Which strain along [0001] under uniaxial stress gives HfSiC2 (P3m1) a uniaxial stress of -2.840 GPa, within 0.300 GPa? This is determined with PBEsol in ABINIT 10.8.3. No settings other than -2, -1, +1 and +2 % are available for runs.

A first run at +1 % yields 1.569 GPa.

So far the result is too high, and because more stretching needs more tensile stress, the search moves to -2 %: -2.689 GPa.

This is within the tolerance. The search is complete after two runs.